Searching among crystals that contain caesium for a wanted effective hole mass

Which of 11 crystals that contain caesium has an effective hole mass of 1.575 mₑ, within 0.070 mₑ? To find out, I calculated the effective hole mass for one candidate at a time. I used PBEsol in VASP. The next table shows one value per candidate. It is the band gap, taken from earlier calculations.

\begin{tabular}{lrr}
\hline
candidate & structure & band gap (eV) \\
\hline
CsTlF3 & Fm-3m & 1.91 \\
Cs3RbLi2In2I12 & R3m & 0.99 \\
CsPbI3 & P4/mbm & 1.32 \\
Cs2RbI3 & P-3m1 & 3.65 \\
CsRb3Li2In2Cl12 & R3m & 3.33 \\
Cs2Ge2I3Cl3 & P-4m2 & 0.35 \\
CsKMnF4 & I4mm & 1.59 \\
CsRb5O6 & Imm2 & 1.79 \\
Cs2KLiCl4 & P4mm & 3.87 \\
CsRb3Cl4 & Im-3m & 4.92 \\
Cs2PtI2Cl2 & Cmmm & 1.39 \\
\hline
\end{tabular}

The choice of candidate follows earlier results. For crystals that contain caesium, the band gap and the effective hole mass mostly rise together. The first candidate is Cs2Ge2I3Cl3. Its effective hole mass comes out as 0.041 mₑ. This result is too low. So the next candidate should have a larger band gap. I chose Cs2RbI3, with a band gap of 3.65 eV. It gives 0.851 mₑ. The value lies below the target. A crystal with a larger band gap is therefore next. This is CsRb3Cl4, at 4.92 eV. The result is 1.601 mₑ. The result lies within the tolerance. This crystal is the answer, found after three runs.